Which of 12 films that contain phosphorus has an electron affinity of 3.746 eV, within 0.060 eV? I calculated the electron affinity with r2SCAN in GPAW 26.7.0, one candidate at a time. All calculations start from structures that I relaxed earlier with PBEsol.

The table below lists the band gap of each candidate, taken from earlier calculations.

<table>
<tr><th>candidate</th><th>crystal structure</th><th>film</th><th>band gap (eV)</th></tr>
<tr><td>Ga2InP3(010)</td><td>Imm2</td><td>11.8 Å</td><td>1.1</td></tr>
<tr><td>InP(110)</td><td>zinc blende</td><td>10.4 Å</td><td>1.3</td></tr>
<tr><td>AlTlAsP(11-20)</td><td>P3m1</td><td>10.3 Å</td><td>0.9</td></tr>
<tr><td>GaIn2P3(100)</td><td>I-4m2</td><td>4.0 Å</td><td>1.8</td></tr>
<tr><td>GaInP2(11-20)</td><td>P3m1</td><td>4.0 Å</td><td>2.2</td></tr>
<tr><td>GaP(110)</td><td>zinc blende</td><td>5.8 Å</td><td>0.6</td></tr>
<tr><td>Ga4InAs2P3(010)</td><td>Cm</td><td>4.0 Å</td><td>2.0</td></tr>
<tr><td>AlGa2As2P(010)</td><td>Imm2</td><td>5.9 Å</td><td>0.6</td></tr>
<tr><td>Al2GaInP4(010)</td><td>Cm</td><td>3.9 Å</td><td>2.3</td></tr>
<tr><td>BP(10-10)</td><td>wurtzite</td><td>5.5 Å</td><td>1.1</td></tr>
<tr><td>GaIn4P5(100)</td><td>Imm2</td><td>4.1 Å</td><td>2.0</td></tr>
<tr><td>Al5As4P(100)</td><td>Imm2</td><td>8.0 Å</td><td>1.5</td></tr>
</table>

For films that contain phosphorus, earlier results indicate that a larger band gap mostly goes with a smaller value of electron affinity, and I chose the candidates with this in mind. My first calculation was for GaP(110). The result is 5.025 eV. Since the result is too high, the next candidate has a larger band gap. I chose Ga4InAs2P3(010) (2.0 eV), which gives 3.621 eV. A straight line through the last two results puts the target at a band gap of about 1.9 eV. Of the remaining candidates, GaIn2P3(100) comes closest (1.8 eV), and it gives 3.732 eV. So this is the crystal that the search was meant to find, reached after three runs.